A search among crystals of space group P6/mmm for a chosen elastic constant C33

My question here is which of 12 crystals of space group P6/mmm reaches an elastic constant C33 of 114.3 GPa, with a tolerance of 9.0 GPa. I answered it by calculating candidates one after another with PET-OMAD-S in UPET. Earlier calculations provide the formation energy of every candidate, and I collect them here.

```
candidate	formation energy (eV/atom)
SrGa2Pt3	-0.8556
LaMg3Si2	-0.1827
SrGa2Ir3	-0.4603
Hf3TiB8	-1.0522
LaAg3Si2	-0.2016
ScNbB4	-0.9184
ZrNbB4	-0.9461
Na2Tl	-0.0912
LaH2Cl	-1.0394
SrPd5	-0.3355
Mg3TiB8	-0.3377
ScH2Cl	-1.0402
```

Earlier results for crystals of space group P6/mmm show that those with a higher formation energy mostly have a lower elastic constant C33. I use this to guide the choice of the next candidate.

The first candidate is Na2Tl, with an elastic constant C33 of 39.2 GPa.

Too low. The next choice is therefore Mg3TiB8, with a lower formation energy of -0.3377 eV/atom. Its result is 321.8 GPa.

A linear estimate from the last two results places the target near a formation energy of -0.1567 eV/atom. The closest remaining candidate is LaMg3Si2 (-0.1827 eV/atom), which gives 119.2 GPa.

The search is over: this is the crystal that meets the target of 114.3 GPa.